### A target substitution energy among arsenic-doped crystals

The aim is to find which of 10 arsenic-doped crystals has a substitution energy of 4.62 eV to within 0.09 eV. Candidates are taken one at a time and calculated with MACE-MPA-0 in MACE 0.3.16. For each candidate, the distance to the site's neighbours from earlier calculations is listed here.

```
candidate   crystal structure                                                                defect  mean distance to neighbours (Å)
Cd2SeS                    R3m  As-doped, +0.5% biaxial strain in the (0001) plane, cell of 28 atoms                             2.59
Zn2SeS                  P-4m2                                            As-doped, cell of 32 atoms                             2.40
Mg2ZnCd2S5               Imm2                                            As-doped, cell of 30 atoms                             2.58
MgCo2S4                spinel                                            As-doped, cell of 28 atoms                             2.41
Mo3Si                   Pm-3n                                            As-doped, cell of 32 atoms                             2.79
Ba5Sn3                 I4/mcm                                            As-doped, cell of 32 atoms                             3.60
HfIrRu2O8                Immm                                            As-doped, cell of 24 atoms                             2.33
ZrSe2                  P2_1/c                                            As-doped, cell of 24 atoms                             2.80
Ga2Se2S                  Imm2                                            As-doped, cell of 45 atoms                             2.45
NbCoSb           half-Heusler                                            As-doped, cell of 24 atoms                             2.53
```

In arsenic-doped crystals, as earlier results show, the substitution energy mostly decreases as the distance to the site's neighbours becomes larger. This served as our guide in the search.

Our first candidate, As-doped NbCoSb, gives a substitution energy of −0.08 eV.

To bring the value up, we take As-doped HfIrRu2O8, which has a smaller distance to the site's neighbours (2.33 Å). This gives 4.63 eV.

That matches the target of 4.62 eV, and the search stops after two runs.